Which of these 11 crystals of space group P3m1 has an elastic constant C11 of 76.70 GPa, within 10.00 GPa? We calculate the elastic constant C11 one candidate at a time with SevenNet-l3i5 in SevenNet.

Earlier calculations give the volume per atom of each candidate. The table below lists them.

| candidate | volume per atom (Å³) |
|---|---|
| YScGaN3 | 12.06 |
| LiBS2 | 15.04 |
| CoNiCuIr | 12.26 |
| Mg4Hg2TeSe5 | 29.35 |
| VMoN2 | 9.57 |
| In3Sb2As | 34.28 |
| AgAuSn2 | 23.88 |
| InBN2 | 10.81 |
| Zn3TeSeS | 24.45 |
| TaWC | 13.54 |
| In3Ni2Cu3Pd4 | 15.15 |

Earlier results for crystals of space group P3m1 show that those with a larger volume per atom mostly have a lower elastic constant C11. We use this to choose the next candidate.

We start with In3Sb2As: 60.47 GPa.

Too low. We move to a smaller volume per atom and take Mg4Hg2TeSe5, with 29.35 Å³, which gives 61.89 GPa.

The result falls short, so we pick Zn3TeSeS, whose volume per atom is smaller at 24.45 Å³. We get 74.03 GPa.

That is close enough to 76.70 GPa. This crystal is the answer, and the search took three runs.